**Which share of P replaced by As gives NbP (I4_1md) the wanted volume per atom**

For NbP (I4_1md), the share of P replaced by As is varied until the volume per atom reaches 16.35 Å³, within 0.10 Å³. Each value comes from PET-OMAD-S in UPET. Runs are only possible at the settings 0, 25, 62.5, 87.5 and 100 %.

We start at 62.5 % and obtain 16.60 Å³. Too high, but one run alone gives no direction. A second run at 100 % gives 17.20 Å³.

The result moved away from the target, and the next run goes the other way, to 0 %. It gives 15.57 Å³. The target lies between the results at 0 % and 62.5 %, so the next run is at 25 %. It gives 15.98 Å³. The search ends without a match. The target of 16.35 Å³ falls between the results of the neighbouring settings 25 % and 62.5 %, and both miss it by more than the tolerance. 62.5 % comes closest, at 16.60 Å³. Linear interpolation puts the target near 47 %.

The runs discussed on this page are summarised in the table below, in the order they were made.

```
share replaced (%)  volume per atom (Å³)
62.5                               16.60
100                                17.20
0                                  15.57
25                                 15.98
```